Objective: the strain along [001] under uniaxial stress at which Ti3VO8 (P-4m2) has a uniaxial stress of −1.58 GPa, to within 0.20 GPa. Method: PBE as implemented in VASP. Calculations are available only at the following settings: -1.6, -0.8, +0.8 and +1.6 %.

The search starts at −0.8 %, giving −0.85 GPa. The current value is too high. Since more stretching needs more tensile stress, the next run uses −1.6 % and gives −1.71 GPa. Result: −1.6 %, giving −1.71 GPa (target −1.58 GPa). Total: two runs. By interpolation, the setting for a value of exactly −1.58 GPa is approximately −1.479 %.